The question was which of these 9 crystals that contain sulfur reaches a density of states near the Fermi level of 0.738 states/eV per atom, give or take 0.020 states/eV per atom. I worked through them one by one with vdW-DF2 in SIESTA. Before these calculations I had relaxed the crystal structures with rev-vdW-DF2. For guidance I used the known mean atomic mass of each candidate, given in this table.

| candidate | mean atomic mass (u) |
|---|---|
| Mn2SeSO (P-6m2) | 47.38 |
| CrBiS2Br2 (Pmm2) | 80.82 |
| Fe2SeSO (P-6m2) | 47.74 |
| TiSnSe2S2 (P3m1) | 64.77 |
| NbCrSe2S2 (P2/m) | 61.16 |
| ReSnS4 (P3m1) | 72.19 |
| Ga2SeSO (P-6m2) | 53.30 |
| NbFeS4 (P-6m2) | 46.17 |
| Ni2SeSO (P-6m2) | 48.88 |

From what we already know about crystals that contain sulfur, a lower density of states near the Fermi level usually comes with a higher mean atomic mass. That guided the next pick.

1. I started with Fe2SeSO, whose density of states near the Fermi level came out at 1.318 states/eV per atom.
2. That was too high. I tried ReSnS4 next, with a mean atomic mass of 72.19 u, which is higher, and found 0.432 states/eV per atom.
3. The last two points, on a straight line, suggest a mean atomic mass of about 63.75 u. Among those left, TiSnSe2S2 is nearest with 64.77 u. It came out at 0.095 states/eV per atom.
4. TiSnSe2S2 moved the result away from the target despite its mean atomic mass, which shows that mean atomic mass isn't the whole story. The search went on from there. As the last result was too low, the search moved to a lower mean atomic mass and took Ni2SeSO (48.88 u), giving 0.727 states/eV per atom.

So this is the crystal I was looking for, and I stopped after four runs.